Among 12 crystals of space group Imm2, I searched for the one whose transverse speed of sound is 1.97 km/s, with a tolerance of 0.10 km/s. I calculated the transverse speed of sound for each candidate in turn using PBEsol in VASP.

The table below lists the mean nearest-neighbour distance of each candidate, taken from earlier calculations.

```
candidate,mean nearest-neighbour distance (Å)
Mg2Zn3O5,1.97
In5Sb3As2,2.70
Al2GaBi2P,2.50
MgSiO3,1.81
GaInBN3,1.83
Cd3SeS2,2.54
Sc3AlN4,2.05
Zn5Te2Se3,2.48
Ta2SeC,2.36
Hg3SeS2,2.57
Zn3SeS2,2.34
B3AsP2,1.97
```

For crystals of space group Imm2, earlier results suggest that the transverse speed of sound is mostly lower when the mean nearest-neighbour distance is larger. I used this rule to pick candidates.

1. My first calculation was for B3AsP2, with a result of 6.26 km/s.
2. Since the result was above the target, I moved to a larger mean nearest-neighbour distance and tried In5Sb3As2 (2.70 Å), which gave 1.99 km/s.

That meets the target of 1.97 km/s within the tolerance, so this is the crystal I wanted, found after two runs.